# Target volume per atom for Mg2SeS (P-4m2), varying the biaxial strain in the (001) plane

Goal: find the biaxial strain in the (001) plane at which the volume per atom of Mg2SeS (P-4m2) reaches 25.14 Å³, within 0.02 Å³. Calculations with PET-OMat-S in UPET answer this. Runs are possible only at 0, +1.2, +2.4 and +3.6 %.

The first run, at +3.6 %, gives 25.40 Å³. Stretching a crystal usually gives it more volume. With the current value too high, that points to +2.4 %, which gives 25.28 Å³. Following a straight line through the last two runs, about +1.0 % should hit the target. At +1.2 %, the nearest setting available, the result is 25.14 Å³. Target reached within the tolerance after three runs, so no further runs are needed.